I tried to identify which of 10 crystals of 5 elements has a minimum direct gap matching 3.42 eV within 0.10 eV. For this I ran PBEsol calculations in GPAW, one candidate at a time. For the geometry of each crystal I used structures relaxed earlier with r2SCAN. Before calculating anything, I listed the known mean atomic mass of every candidate.

```
candidate       structure  mean atomic mass (u)
ZnCd3HgTe4Se         C222                 119.3
Sc4Cu2AsPSe4         C222                  60.7
Mg3Ti2ZnSi2O12         P1                  24.1
MgAu2SiSe3S            Cm                  89.4
SnH5CI3N2            Amm2                  45.4
BaSr2Hf4PbO12      I4/mmm                  71.3
GePbSb2TeSe4           Cm                 107.4
Ba2SrHf4PbO12      I4/mmm                  73.8
ScInSiGeO7             P1                  33.9
MgCu2SiSe3S            Cm                  56.1
```

My choice was guided by a trend in earlier results for crystals of 5 elements: those with a higher mean atomic mass mostly have a smaller minimum direct gap.

The search started with ScInSiGeO7, whose minimum direct gap turned out to be 3.23 eV.

To bring the result up, I went to Mg3Ti2ZnSi2O12, which has a lower mean atomic mass (24.1 u). Its result was 3.48 eV.

So this is the crystal I was searching for, and I stopped at this point.